**Identification of a crystal with a prescribed ionisation energy among films that contain arsenic**

Calculations with PBE in Quantum ESPRESSO are performed on one candidate at a time to find which of 12 films that contain arsenic has an ionisation energy of 5.15 eV, within 0.03 eV. The following table lists the candidates together with their band gap, taken from earlier calculations.

```
candidate	crystal structure	film	band gap (eV)
Al5As4P(100)	Imm2	8.0 Å	1.25
Al3Ga2SbAs4(11-20)	R3m	4.1 Å	1.66
Al2GaAsN2(100)	P2_1	5.2 Å	1.53
BAs(110)	zinc blende	15.3 Å	0.32
AlGa3InAs5(010)	Cm	8.3 Å	1.13
AlGa2As2P(010)	Imm2	18.0 Å	0.97
AlGaInAs3(010)	–	10 Å, As at the surface	0.81
Ga5InAs6(010)	Cm	12.4 Å	0.77
Ga5Sb3As2(11-20)	R3m	4.3 Å	1.11
In5Sb4As(100)	I-4m2	4.7 Å	0.81
Al5AsP4(11-20)	R3m	7.9 Å	1.33
In5AsP4(100)	Imm2	8.5 Å	1.11
```

Among films that contain arsenic, a larger band gap has been found in earlier results to go mostly with a higher ionisation energy, and the selection was guided accordingly.

A value of 5.59 eV is found for the first candidate, Al2GaAsN2(100). To lower the result, a crystal with a smaller band gap is selected: AlGa2As2P(010) (0.97 eV). Its calculation yields 5.13 eV. This crystal is therefore the one that was sought, and the search was concluded after two runs.